## Matching a desired effective electron mass within crystals of 5 elements

Among 16 crystals of 5 elements, the one with an effective electron mass of 0.123 mₑ, within 0.010 mₑ, was sought. The effective electron mass was calculated for one candidate at a time with PBE+D3(BJ) in SIESTA. Earlier calculations have provided the band gap for each candidate. These values are given below.

```json
[
  {"candidate": "K3Ba2NaSn2O8 (P1)", "band gap (eV)": 1.457},
  {"candidate": "KBaNaSnO4 (P-1)", "band gap (eV)": 1.311},
  {"candidate": "HgH4C4N2Cl2 (C2/m)", "band gap (eV)": 2.316},
  {"candidate": "AlGa3In4Se4S4 (Pm)", "band gap (eV)": 0.839},
  {"candidate": "MgZnCdS2O (Cmc2_1)", "band gap (eV)": 1.342},
  {"candidate": "Mg2Zn3SnSe3S3 (P31m)", "band gap (eV)": 1.068},
  {"candidate": "Zn6AlGa2BN8 (P1)", "band gap (eV)": 0.868},
  {"candidate": "Zn2Cd2GeSnO8 (Pmm2)", "band gap (eV)": 0.419},
  {"candidate": "AlGaIn2TeSe3 (Cm)", "band gap (eV)": 0.683},
  {"candidate": "Al3GaIn4Se4S4 (Pm)", "band gap (eV)": 1.156},
  {"candidate": "Mg4Cd2Te3Se2S (Cm)", "band gap (eV)": 1.315},
  {"candidate": "Cs2AgBiI4Br2 (I4/mmm)", "band gap (eV)": 0.919},
  {"candidate": "Al2GaIn3Se4S2 (Cm)", "band gap (eV)": 0.964},
  {"candidate": "Mg2Zn2Cd2S5O (Cm)", "band gap (eV)": 1.362},
  {"candidate": "AlGaIn2Se2S2 (Pm)", "band gap (eV)": 1.071},
  {"candidate": "Al3Ga2InSe4S2 (Cm)", "band gap (eV)": 1.248}
]
```

The selection was guided by earlier results for crystals of 5 elements, in which a larger band gap is mostly accompanied by a larger effective electron mass. The search was begun with Mg2Zn3SnSe3S3, for which 0.490 mₑ was obtained. This result is too high, so a candidate with a smaller band gap was taken next: AlGa3In4Se4S4, with a band gap of 0.839 eV. It gave 0.141 mₑ. As the value exceeded the target, AlGaIn2TeSe3, whose band gap is smaller at 0.683 eV, was calculated next and gave 0.121 mₑ. With this, the sought crystal was found after three runs in total.